Calculations with PBEsol in VASP 6.6.1 are made for one candidate at a time to find which of 13 films that contain titanium has an ionisation energy of 7.5 eV to within 0.1 eV.

The candidates and their band gaps, as obtained in earlier calculations, are listed here.

```
candidate,crystal structure,film,band gap (eV)
BaSrZrTiO6(100),I-4,11.4 Å,2.8
KTiSe2(11-20),R3m,3.7 Å,0.3
TiO2(110),I4_1/amd,10.7 Å,2.4
Ti2O3(100),Pnma,3.9 Å,0.4
TiCdCu2S4(100),I-42m,8.2 Å,0.6
HfTiO4(110),I4_1/amd,9.5 Å,3.1
TiSnSe4(110),Imma,5.2 Å,0.4
Ti2N2O(110),Cmc2_1,10.3 Å,2.1
Cs2TiCl6(111),Fm-3m,11.8 Å,2.3
MgTiIn2N4(11-20),P-6m2,5.3 Å,0.2
Ti4SeO7(100),–,"12 Å, Se at the surface",1.2
Hf2Ti2TeO7(100),–,"12 Å, Te at the surface",0.5
Ti3S2O4(001),–,"7 Å, S at the surface",1.1
```

Among films that contain titanium, a larger band gap has mostly gone with a higher ionisation energy in earlier results, and the search uses this to choose the next candidate. The first candidate is TiSnSe4(110). Its ionisation energy comes out as 5.6 eV. Below target. The next candidate, Ti2N2O(110), has a larger band gap of 2.1 eV and returns 4.7 eV. The value for Ti2N2O(110) went the wrong way, which shows that band gap is not all that counts. The search proceeds. Since the result is below target, BaSrZrTiO6(100) is chosen for its larger band gap of 2.8 eV. It gives 6.1 eV. Too low. Moving to a larger band gap, HfTiO4(110) (3.1 eV) is calculated and yields 7.5 eV. This is the crystal that was looked for, and the search ends.